# Finding the pressure that gave Mg2TiGeO6 (R3) a set change in volume per atom

Goal: a change in volume per atom of -2.37 % (within 0.30 %) for Mg2TiGeO6 (R3), to be reached by adjusting the pressure. All runs used r2SCAN in VASP 6.6.1. Settings available for the runs: 5, 10, 15 and 20 GPa. Nothing in between could be run.

Started at 10 GPa. Result: -4.78 %.

Since the value was too low and one run gave no direction, the next run was placed at 15 GPa. Result: -6.77 %.

From a straight line through the last two points, the target lay at about 3.9 GPa. At 5 GPa, the nearest available setting, the result was -2.54 %.

The search ended here, since the result was inside the tolerance. Total: three runs.